Which of 11 crystals that contain aluminium has a Grüneisen parameter of 2.1, within 0.1? We calculate the Grüneisen parameter candidate by candidate with PET-OMAD-S in UPET 0.3.1. The following table gives the shear modulus of the candidates, as obtained in earlier calculations.

| candidate | structure | shear modulus (GPa) |
|---|---|---|
| AlAs | zinc blende | 36.5 |
| Al2BAs3 | P3m1 | 43.3 |
| AlInO3 | P6_3/mmc | 90.6 |
| ScAlGa2N4 | Cmmm | 138.5 |
| AlNi | C2/m | 70.5 |
| Al3P2N | P3m1 | 43.9 |
| AlRu2W | Heusler | 59.0 |
| AlCuIr2 | P4/mmm | 100.1 |
| Al4Ni3Rh | Im-3m | 48.3 |
| Al3GaSb4 | I-42m | 28.8 |
| TiAl3N4 | Pm-3m | 224.0 |

Among crystals that contain aluminium, a higher shear modulus mostly goes with a larger Grüneisen parameter, according to earlier results. We use this to pick the next candidate.

The first candidate is AlNi, and its Grüneisen parameter comes out as 1.8. Since the result is too low, we go to a higher shear modulus: AlInO3, at 90.6 GPa, gives 1.1. For AlInO3 the value moves the wrong way. The shear modulus guides the search only in part, and we continue. Since the result is too low, we go to a higher shear modulus: ScAlGa2N4, at 138.5 GPa, gives 2.1. The result lies within the tolerance. We take this crystal as the answer and end the search.